We want to find the strain along [0001] under uniaxial stress at which GePb2C (R3m) has a uniaxial stress of 0.288 GPa, give or take 0.060 GPa. To find it, we run PET-OMat-S in UPET. We can only run the calculation at a fixed set of settings, namely -1.5, -0.75, +0.75 and +1.5 %.

Starting at −1.5 %, the result is −0.783 GPa. The current value is too low. It is known that more stretching needs more tensile stress. Following that, the next setting is +0.75 %, with a result of 0.282 GPa. That meets the target of 0.288 GPa within the tolerance. The search took two runs in total.